# A screen of crystals that contain titanium by minimum direct gap

Among 15 crystals that contain titanium, the question is which has a minimum direct gap of 1.8 eV, within 0.2 eV. To answer it, candidates are calculated in turn with HSE03 in VASP 6.6.1. All structures were first relaxed with PBEsol. Only then were the listed properties calculated, with a different method.

The mean atomic mass of each candidate is already known and is listed in the table below.

```json
[
  {"candidate": "TiC", "structure": "zinc blende", "mean atomic mass (u)": 29.9},
  {"candidate": "BaSrTi2O6", "structure": "Fm-3m", "mean atomic mass (u)": 41.7},
  {"candidate": "Zr3TiSe8", "structure": "Pmm2", "mean atomic mass (u)": 79.4},
  {"candidate": "Sr2HfTiO6", "structure": "P4/m", "mean atomic mass (u)": 49.8},
  {"candidate": "TiPtGe", "structure": "half-Heusler", "mean atomic mass (u)": 105.2},
  {"candidate": "TiNiGe", "structure": "half-Heusler", "mean atomic mass (u)": 59.7},
  {"candidate": "Ba2ZrTiO6", "structure": "P4/mmm", "mean atomic mass (u)": 51.0},
  {"candidate": "Lu2Ti2O7", "structure": "Fd-3m", "mean atomic mass (u)": 50.7},
  {"candidate": "SrTi2PbO6", "structure": "I4mm", "mean atomic mass (u)": 48.7},
  {"candidate": "TiGe2O6", "structure": "C2", "mean atomic mass (u)": 32.1},
  {"candidate": "ZrTi2Si3O12", "structure": "P1", "mean atomic mass (u)": 25.7},
  {"candidate": "TiCO4", "structure": "P6_3mc", "mean atomic mass (u)": 20.6},
  {"candidate": "TiPdSi", "structure": "half-Heusler", "mean atomic mass (u)": 60.8},
  {"candidate": "BaTiO3", "structure": "Amm2", "mean atomic mass (u)": 46.6},
  {"candidate": "KScTi2O6", "structure": "I-42m", "mean atomic mass (u)": 27.6}
]
```

Within crystals that contain titanium, the minimum direct gap has mostly been smaller where the mean atomic mass is higher, according to earlier results. This rule, limited to crystals that contain titanium, steers the choice of candidates.

For BaTiO3, the first candidate, the calculated minimum direct gap is 3.7 eV.

The value is too high. A higher mean atomic mass should help, so Zr3TiSe8 (79.4 u) is next. Its result is 1.1 eV.

Joining the last two results by a straight line, the target falls at a mean atomic mass of roughly 70.6 u. Among those left, TiPdSi with 60.8 u is nearest, and its result is 1.9 eV.

This is close enough to 1.8 eV, so this crystal is the answer to the search.